**Finding the right biaxial strain in the (001) plane for a chosen maximum zone-centre phonon frequency without LO shift in YSc2N3 (I4/mmm)**

We want the biaxial strain in the (001) plane at which YSc2N3 (I4/mmm) has a maximum zone-centre phonon frequency without LO shift of 607.86 cm⁻¹, to within 0.70 cm⁻¹, and we find it with r2SCAN calculations in VASP. Only 0, +0.8, +1.6 and +2.4 % are available as settings for the runs.

A first calculation at 0 % yields 602.56 cm⁻¹. The opening run sat at one end of the range of settings, and its value was too low. With only one direction left to explore, we move to +0.8 %, which produces 606.49 cm⁻¹. This is closer, but not there yet. The next run goes further, to +2.4 %, and gives 611.75 cm⁻¹. The results at +0.8 % and +2.4 % fall on either side of the target, so we try +1.6 %, between the two. It gives 609.88 cm⁻¹. The search ends without a match. Settings +0.8 % and +1.6 % sit next to each other and bracket the target of 607.86 cm⁻¹, but both results miss it by more than the tolerance. Of the two, +0.8 % comes closer, with 606.49 cm⁻¹. Drawing a straight line between them puts the target at roughly +1.12 %.

For reference, here are all the runs, in the order they were carried out.

| strain (%) | max. phonon at Γ, no LO shift (cm⁻¹) |
|---|---|
| 0 | 602.56 |
| 0.8 | 606.49 |
| 2.4 | 611.75 |
| 1.6 | 609.88 |